Which biaxial strain in the (001) plane gives Fe3CoNi2 (C2/m) the volume per atom we want?

I want the volume per atom of Fe3CoNi2 (C2/m) to come to 11.32 Å³, within 0.01 Å³, and I search for the biaxial strain in the (001) plane that achieves this with PBE calculations in the unnamed plane-wave code. I can only run the calculations at 0, +1, +2 and +3 %, so the answer must be picked from these settings.

The first calculation is at +3 %. It gives 11.57 Å³. With the value too high, I look at what we know: stretching a crystal usually gives it more volume. This points me to +1 %, and that run gives 11.42 Å³. Drawing a straight line through the last two results, I expect the target near -0.3 %. I run the closest available setting, 0 %, and get 11.33 Å³. This is close enough. The answer is 0 %, with 11.33 Å³.